This page tracks a search through 11 crystals that contain selenium for a band gap of 0.9 eV within 0.1 eV, with each candidate calculated separately in the unnamed plane-wave code at the HSE06 level. The geometries were taken from an earlier relaxation with PBE.

Each candidate's mean atomic mass is known in advance, as shown in the following table.

| candidate | structure | mean atomic mass (u) |
|---|---|---|
| ZnHgSeS | P3m1 | 94.3 |
| Zn2Pb2Te3Se | R3m | 125.9 |
| Hg6Te3SeS2 | P31m | 144.1 |
| MgZnSeS | P3m1 | 50.2 |
| SiSn3Se8 | Pmmm | 84.7 |
| KGdIr2Se6 | P4/mmm | 105.5 |
| Zn6Te3SeS2 | P31m | 76.5 |
| Tl3AsSeS2 | Cm | 118.7 |
| Cd6Te3SeS2 | P31m | 100.0 |
| Mg2Zn3CdSe5S | P3m1 | 65.3 |
| Sn4Se3S5 | R3m | 72.7 |

For crystals that contain selenium, earlier results suggest that the mean atomic mass and the band gap mostly move in opposite directions, so those with a higher mean atomic mass tend to have a smaller band gap. This guides the choice.

1. For ZnHgSeS, the first candidate, the calculation yields 1.1 eV.
2. The target lies below this value. The next crystal should have a higher mean atomic mass, and Cd6Te3SeS2, at 100.0 u, is chosen. Its result is 0.9 eV.

Since the result agrees with the target value, 0.9 eV, within the tolerance, this is the crystal we wanted.